Candidates: 14 crystals that contain oxygen. Target maximum zone-centre phonon frequency without LO shift 1063.56 cm⁻¹ ± 30.00 cm⁻¹. One calculation per candidate, r2SCAN, the unnamed code.

Known values of mean nearest-neighbour distance from previous calculations, per candidate:

```
candidate,structure,mean nearest-neighbour distance (Å)
Y3NbO7,Cmcm,2.09
LuPO4,I4_1/amd,1.66
LiAlO2,P4_12_12,1.80
SiO2,P3_221,1.61
Cs2BiSbO4,C2,2.27
ScPO4,I4_1/amd,1.64
BaTiO3,P4mm,2.08
Ta2O5,Cmmm,1.93
SnO2,rutile,2.06
CaZnC2O6,R-3,1.48
CaMgC2O6,R-3,1.47
Ga2O3,C2/m,1.86
TiO2,rutile,1.95
SrTiO3,cubic perovskite,2.12
```

The choice of candidates relies on earlier results for crystals that contain oxygen, in which a larger mean nearest-neighbour distance has mostly come with a lower maximum zone-centre phonon frequency without LO shift.

1. First candidate: SnO2. Maximum zone-centre phonon frequency without LO shift: 763.81 cm⁻¹.
2. This is too low, so the next candidate has a smaller mean nearest-neighbour distance: LiAlO2, with 1.80 Å. It gives 846.64 cm⁻¹.
3. To bring the result up, SiO2 is calculated next, with a smaller mean nearest-neighbour distance of 1.61 Å. It gives 1163.14 cm⁻¹.
4. Linear estimate puts the mean nearest-neighbour distance at about 1.67 Å, so LuPO4 (1.66 Å) is next. It gives 1068.16 cm⁻¹.

That meets the target of 1063.56 cm⁻¹, so this crystal is the one looked for. Stopped after four runs.